# Choice of pressure for a target mean nearest-neighbour distance in Pb (fcc)

The task in this entry is to find the pressure at which the mean nearest-neighbour distance of Pb (fcc) comes to 3.45 Å, with a tolerance of 0.01 Å. I use PBEsol in VASP 6.6.1. The available settings are limited to 0, 1, 2 and 3 GPa. No other settings can be run.

Beginning with 3 GPa, I get 3.43 Å. The value so far is too low. Since pressure usually brings the atoms closer together, I move to 1 GPa, which gives 3.47 Å. On a straight line through the last two runs the target lies at about 2.0 GPa, so I go to 2 GPa, the nearest setting on offer. It gives 3.45 Å. This meets the target of 3.45 Å within the tolerance, so no further run is needed.